The aim is to find the pressure at which Sr2TiSnO6 (Fm-3m) has a volume per atom of 12.005 Å³, within 0.050 Å³. The volume per atom is calculated with PBEsol in VASP. The settings at which a run can be performed are 0, 5, 10 and 15 GPa, and no intermediate values are available.

Starting point: 0 GPa, with a result of 12.612 Å³. With the result too high, the search turns to the side indicated by physics: pressure lowers the volume per atom. Accordingly, 10 GPa is run next and returns 11.971 Å³. The value is within the tolerance. The search ends. Between the runs, the interpolated setting for exactly 12.005 Å³ is about 9.47 GPa.